Tuning the Fermi velocity of Ir (fcc) by pressure

Using the unnamed code with r2SCAN, we searched for the pressure that brought the Fermi velocity of Ir (fcc) to 8.25 ×10⁵ m/s, within a tolerance of 0.01 ×10⁵ m/s. Only the settings 0, 2.5, 5 and 7.5 GPa were available for the calculations.

The first run, at 5 GPa, gave 8.32 ×10⁵ m/s. With the value above the target and only one run available, the direction was unknown. A second run at 7.5 GPa gave 8.39 ×10⁵ m/s. A linear estimate based on the last two runs gave about 2.5 GPa, and the next calculation was made at the nearest setting, 2.5 GPa. It gave 8.25 ×10⁵ m/s. This value fell within the tolerance, so the search was concluded after three runs.

The runs were performed in the sequence given in the following table.

\begin{tabular}{lr}
\hline
pressure (GPa) & mean Fermi velocity (×10⁵ m/s) \\
\hline
5 & 8.32 \\
7.5 & 8.39 \\
2.5 & 8.25 \\
\hline
\end{tabular}